The task is to find the biaxial strain in the (001) plane at which TiTaN2 (P4/mmm) has a density of 10.300 g/cm³, within 0.010 g/cm³. Each trial is a CHGNet 0.3.0 calculation in the chgnet package. It should be borne in mind that the computations are limited to 0, +0.8, +1.6 and +2.4 %.

A first calculation at 0 % yields 10.425 g/cm³. It is known that stretching a crystal usually lowers its density. With the present result too high, that points us towards +0.8 %, and the calculation there gives 10.367 g/cm³. From a linear estimate, about +1.72 % should hit the target. The closest available setting is +1.6 %, and its result is 10.300 g/cm³. This lies within the tolerance, so we are finished after three runs.